**Finding the biaxial strain in the (001) plane at which Ti3SnO8 (C2/m) has the required mean nearest-neighbour distance**

Calculations with LDA in VASP 6.6.1 serve to determine the biaxial strain in the (001) plane at which Ti3SnO8 (C2/m) reaches a mean nearest-neighbour distance of 1.936 Å, within 0.001 Å. Calculations can be carried out only at the following settings: -1.2, 0, +1.2 and +2.4 %.

At 0 %, the first run gives 1.944 Å. It is known that stretching a crystal usually moves its atoms apart. With the current value too high, the search moves to −1.2 %, and the run returns 1.936 Å. The search is complete, since this value is within the tolerance.